Finding the share of Hf replaced by Zr at which HfWN2 (P-6) reaches a set volume per atom

Using PBEsol in VASP 6.6.1, runs at several settings of share of Hf replaced by Zr are made until the volume per atom of HfWN2 (P-6) lies within 0.01 Å³ of 11.42 Å³. At settings other than 0, 33.3, 66.7 and 100 %, no runs are possible.

The first run, at 0 %, gives 11.34 Å³. Result of the first run: too low, at an extreme setting. That leaves the settings on one side only. Next: 33.3 %, which gives 11.42 Å³. This is within the tolerance, so the search ends here.